Which of 10 crystals that contain zirconium has a band gap of 1.187 eV, within 0.100 eV? We calculate the band gap with PBE in CP2K 2026.2, one candidate at a time. From earlier calculations, we already know the mean nearest-neighbour distance of each candidate. They are listed here.

| candidate | structure | mean nearest-neighbour distance (Å) |
|---|---|---|
| Zr2TeS3 | C2 | 2.4792 |
| Zr4HfN5 | C2/m | 2.2682 |
| CeZr3 | Cu3Au type | 3.2814 |
| ZrS2 | fluorite | 2.7171 |
| SrZrTiPbO6 | I-4 | 2.1387 |
| ZrHfO4 | P-4m2 | 2.0700 |
| Zr4AlGe | P-6m2 | 2.8595 |
| ZrSnO4 | P-4m2 | 2.0690 |
| ZrSi2 | I4/mmm | 2.6674 |
| ZrGeO3 | cubic perovskite | 2.2419 |

Earlier results for crystals that contain zirconium show that those with a larger mean nearest-neighbour distance mostly have a smaller band gap. We can use this to guide our choice.

First up is ZrS2, for which we obtain 0.000 eV.

Since the value falls short, we look for a smaller mean nearest-neighbour distance. Zr2TeS3 has 2.4792 Å, and its result is 1.184 eV.

This crystal matches the target closely enough, and the search is complete.